So we have 13 crystals that contain bismuth to pick from. Target minimum direct gap: 2.91 eV, tolerance 0.10 eV. Calculations are r2SCAN+rVV10 in the unnamed code, one crystal at a time.

We already know the formation energy of each candidate from earlier calculations. Here they are.

```
candidate           formation energy (eV/atom)
BiSb5Te6Se3 (Cm)                        -0.221
Sc3BiTe2Se4 (Cm)                        -1.423
NbSn2BiO6 (Amm2)                        -1.793
GeBi2Se4 (R3m)                          -0.330
Ga2Bi2Te3S3 (Pm)                        -0.343
LaBiS2O (P4/nmm)                        -2.027
SnBiSbTe4 (R-3m)                        -0.226
TaSn2BiO6 (Amm2)                        -1.835
ScAl2BiO6 (R3)                          -2.927
LaBiI2O2 (P4mm)                         -2.215
Bi5SbTe7Se2 (P3m1)                      -0.280
Bi3SbTe5Se (Cm)                         -0.251
Al2Bi2Te3S3 (Pm)                        -0.512
```

Earlier results on crystals that contain bismuth tell us something. Formation energies and minimum direct gaps mostly move in opposite directions there. A higher formation energy points to a smaller minimum direct gap. That guides the search. Start with BiSb5Te6Se3. It comes out at 0.23 eV. Below target. Next is LaBiI2O2, whose formation energy is lower, at -2.215 eV/atom. We get 2.29 eV. Draw a straight line through the last two results. Target at a formation energy of about -2.815 eV/atom. So we take ScAl2BiO6, whose formation energy is -2.927 eV/atom. That gives 3.52 eV. So the search ends without a match. From what we have seen, and from the rule we used, the right crystal would have its formation energy between -2.927 eV/atom and -2.215 eV/atom. No remaining candidate has that. The closest was ScAl2BiO6, with 3.52 eV.